The task is to find, among 11 films that contain tellurium, a crystal with an electron affinity of 4.09 eV, within 0.03 eV. The electron affinity is computed for one candidate after another, using PBEsol in CP2K. All crystal structures had been optimized with PBE before the calculations.

Earlier calculations provide one number per candidate, the band gap. The table shows them.

| candidate | crystal structure | film | band gap (eV) |
|---|---|---|---|
| TeSe(100) | C2 | 22.0 Å | 0.586 |
| HgCdTe2(11-20) | R3m | 4.7 Å | 1.576 |
| Al2TeC(11-20) | R3m | 5.5 Å | 0.151 |
| CdHgTeS(11-20) | P3m1 | 6.7 Å | 1.310 |
| Sc2GeTe3Se(010) | Imm2 | 8.8 Å | 0.458 |
| CdPbTe2(10-10) | R-3m | 6.5 Å | 0.540 |
| AlCuTe2(11-20) | R-3m | 8.0 Å | 1.823 |
| LiInTe2(110) | I-42d | 4.6 Å | 1.631 |
| Cd5Te4Se(010) | R3m | 9.3 Å | 1.297 |
| Sc2GeTe4(100) | I-4m2 | 8.9 Å | 0.586 |
| Cd6Te5Se(10-10) | P31m | 13.9 Å | 1.155 |

For films that contain tellurium, earlier results link the band gap to the electron affinity. A larger band gap mostly comes with a smaller electron affinity. The search follows this trend. Step 1: calculate AlCuTe2(11-20). The result is 3.36 eV. That value is too low. A smaller band gap should help, so we try Sc2GeTe4(100) (0.586 eV). The result is 4.35 eV. We are above the target. We therefore move to a larger band gap. The candidate Cd6Te5Se(10-10) has 1.155 eV and gives 4.22 eV. A straight line through the last two results puts the target at a band gap of about 1.724 eV. Of the remaining crystals, LiInTe2(110) comes nearest, with 1.631 eV. It gives 3.91 eV. We draw a straight line through the last two results. It reaches the target near a band gap of 1.355 eV. The closest candidate left is CdHgTeS(11-20) (1.310 eV), which gives 4.10 eV. The value matches the target within the tolerance. This crystal is the one sought, found after five runs.